At which pressure does the transverse speed of sound of NbAlRu2 (Heusler) reach 3.826 km/s, within 0.008 km/s? Calculations with PET-OMAD-S in UPET answer this. The available settings are limited to 0, 3, 6, 9 and 12 GPa.

First run at 0 GPa: 3.674 km/s.

The result of the first run, made at an end of the range, is too low. Only settings on one side are left, and 3 GPa comes next, giving 3.715 km/s.

A linear estimate through the last two results gives about 11.1 GPa. Nearest available is 12 GPa: 3.831 km/s.

The result is within the tolerance, and the search stops.